I searched 9 crystals that contain aluminium for a Young's modulus of 236.49 GPa, allowing 7.00 GPa. The calculations were made with SevenNet-l3i5 in SevenNet, one candidate after another. For each candidate, the mean nearest-neighbour distance has been calculated previously and is given in the following table.

| candidate | structure | mean nearest-neighbour distance (Å) |
|---|---|---|
| MgSc3ZnAlO8 | R3m | 2.01 |
| Mg3Al2Si3N8 | Pm | 1.82 |
| AlGaIn2S6 | P-6m2 | 2.46 |
| Al3InAs3P | Amm2 | 2.46 |
| Al3SbAs2 | C222 | 2.54 |
| Al2Pt9Ge | P-3m1 | 2.76 |
| Al3Ga3AsP5 | Cm | 2.38 |
| Hf2NbAlN4 | I-4m2 | 2.14 |
| Al2AgAuO4 | P-6m2 | 1.99 |

Among crystals that contain aluminium, a larger mean nearest-neighbour distance has mostly gone together with a lower Young's modulus in earlier results, and this guided the search.

Starting with AlGaIn2S6, I obtained a Young's modulus of 67.66 GPa.

That is too low, so I took a crystal with a smaller mean nearest-neighbour distance next: Mg3Al2Si3N8, with a mean nearest-neighbour distance of 1.82 Å. It gave 237.32 GPa.

The search can stop here, as this crystal matches the target value, 236.49 GPa.